The goal is a minimum direct gap of 3.34 eV, within 0.10 eV, found among 11 crystals that contain mercury. The minimum direct gap of each candidate is calculated in turn with PBE0@PBE in GPAW. Relaxation of the structures was done separately, with PBEsol.

The candidates and their known mean atomic mass are as follows.

```
candidate,structure,mean atomic mass (u)
HgPtF6,R-3m,63.71
Ag2HgGeS4,I-4,77.15
Zn2HgS3,I-4m2,71.25
ZnHgPbS3,P3m1,94.89
Rb2HgO2,I4/mmm,80.70
Cs2HgF4,I4/mmm,77.49
BaHgF4,R-3m,68.99
Zn3HgTe2Se2,Pmm2,101.23
CdHg2Te3,C2,149.40
Ba2HgO3,C2/c,87.21
CdHgW2O8,P2,67.39
```

We can use a trend seen before in crystals that contain mercury: a higher mean atomic mass mostly comes with a smaller minimum direct gap. It points to the next candidate. We start with Rb2HgO2 and get 4.45 eV. The result is too high. We move to Zn3HgTe2Se2, whose mean atomic mass is higher at 101.23 u, and get 1.91 eV. The linear estimate is a mean atomic mass of about 89.67 u. Ba2HgO3, whose mean atomic mass is 87.21 u, comes nearest and gives 3.34 eV. That matches 3.34 eV within the tolerance, so this is our crystal.